## Ga2SeS (single layer) and biaxial strain in its plane: a step-by-step search for a wanted band gap

Our question is at what biaxial strain in its plane the band gap of Ga2SeS (single layer) reaches 2.141 eV, allowing a tolerance of 0.090 eV. To answer it, we run calculations with HSE06@PBE in GPAW 26.7.0. Before these calculations, the crystal structures had already been relaxed with a different method, PBE. Only 0, +1, +2 and +4 % are available as settings for the runs, and any answer must be chosen from among them.

We begin with a first run at 0 %, which gives 2.840 eV. Since the first run sat at the edge of the available settings and its value was too high, all remaining candidates lie on one side. Of these, +1 % comes next, and it gives 2.619 eV.

A straight line through the last two runs reaches the target at about +3.2 %. The nearest setting available is +4 %, and it gives 1.956 eV. The target is bracketed by the runs at +1 % and +4 %. A run at +2 %, between them, gives 2.389 eV. The target 2.141 eV lies between the results for +2 % and +4 %, which are neighbouring settings, yet neither result falls within the tolerance. The closer of the two is +4 %, with 1.956 eV. A straight line between the two results would reach the target at about +3.1 %.

Before moving on, let us collect the runs we have just described in one table, keeping the order in which they were done.

| strain (%) | band gap (eV) |
|---|---|
| 0 | 2.840 |
| 1 | 2.619 |
| 4 | 1.956 |
| 2 | 2.389 |